# Selecting among crystals of three elements by transverse speed of sound

Among 12 crystals of three elements, one with a transverse speed of sound of 1.52 km/s, within 0.10 km/s, is sought. Calculations use PBEsol in the unnamed code, one candidate per run.

Earlier calculations provide the following volumes per atom for the candidates.

| candidate | structure | volume per atom (Å³) |
|---|---|---|
| V2Zn5Pt | C222 | 13.750 |
| Na2PbO2 | P2_12_12_1 | 16.683 |
| Sc3AlN4 | Pmmm | 10.513 |
| Th8Cd3Cu | P422 | 27.341 |
| HfNbGe2 | P4/mmm | 18.409 |
| VMoC2 | R-3m | 9.453 |
| MgSb2O6 | C2/m | 12.459 |
| Cd6Se5S | R3 | 27.522 |
| AgAsN2 | I-42d | 12.650 |
| Ce3ZrO8 | Pm-3m | 12.521 |
| Zr4CN3 | Pm-3m | 12.020 |
| Na3CrF6 | P-31c | 13.617 |

The choice is guided by earlier results for crystals of three elements: where the volume per atom is larger, the transverse speed of sound is mostly lower.

The search starts with MgSb2O6: transverse speed of sound is 2.95 km/s. The result is above target. Next is Na2PbO2, with a larger volume per atom of 16.683 Å³, giving 1.91 km/s. From a straight line through the last two points, the target lies at a volume per atom of roughly 18.267 Å³. HfNbGe2, with 18.409 Å³, comes closest and gives 2.41 km/s. HfNbGe2 does not follow the rule of thumb. Its result moved away from the target, so volume per atom alone does not decide. To bring the value down, Th8Cd3Cu (volume per atom 27.341 Å³, so larger) is tried: 1.58 km/s. That meets the target within the tolerance. This crystal is the one sought, and the search ends here.